**Tuning the density of Y3ScCu4 (Im-3m) by biaxial strain in the (001) plane**

The question considered here is the biaxial strain in the (001) plane at which Y3ScCu4 (Im-3m) attains a density of 5.720 g/cm³, with a tolerance of 0.020 g/cm³. Calculations with PBE, carried out in the unnamed code, are used to answer it. Calculations are available only at -3, -1.5, 0, +1.5 and +3 %.

Initially, a run is made at +3 %. It returns 5.629 g/cm³. Stretching a crystal usually lowers its density, as is known. As the value so far is too low, the search continues with 0 %, which produces 5.820 g/cm³.

A linear estimate from the last two runs places the target at about +1.6 %. The run is made at +1.5 %, the nearest available setting, and gives 5.729 g/cm³. This satisfies the tolerance. The search therefore ends, having required three runs in total.